**On the strain along [110] under uniaxial stress required for a target volume per atom in PbTiO3 (P4mm)**

This section determines the strain along [110] under uniaxial stress at which the volume per atom of PbTiO3 (P4mm) reaches 12.59 Å³, within 0.01 Å³. The answer is obtained from PBEsol calculations in Quantum ESPRESSO 7.5. The available runs are restricted to the settings -0.75, 0, +0.75 and +1.5 %.

The first run, at 0 %, gives 12.68 Å³.

The value is too high, but one run alone does not indicate the direction of change, so a second run follows at +0.75 %, giving 12.62 Å³.

Since the last step did not go far enough, the setting is advanced to +1.5 %, which yields 12.59 Å³.

With this result the target of 12.59 Å³ is met within the tolerance, and the search ends.

A record of all runs, in the sequence performed, is given in the table below.

```
strain (%)	volume per atom (Å³)
0	12.68
0.75	12.62
1.5	12.59
```